**Finding the strain along [001] under uniaxial stress at which BaSrZrHfO6 (Pmmm) reaches the wanted volume per atom**

We look for the strain along [001] under uniaxial stress at which BaSrZrHfO6 (Pmmm) has a volume per atom of 14.277 Å³, within 0.007 Å³. All runs use PBEsol in the unnamed plane-wave code. Only the settings -0.5, 0, +0.5 and +1 % are available for runs.

The first result, at 0 %, is 14.227 Å³.

So far the result is too low, and stretching a crystal usually gives it more volume. The search therefore moves to +0.5 %, giving 14.261 Å³.

The last step went the right way but not far enough, so the next run is at +1 %, further on. It gives 14.294 Å³.

Outcome: no suitable setting. The results for the neighbours +0.5 % and +1 % enclose 14.277 Å³, both outside the tolerance. +0.5 % is closest, giving 14.261 Å³. The line through both results meets the target at roughly +0.74 %.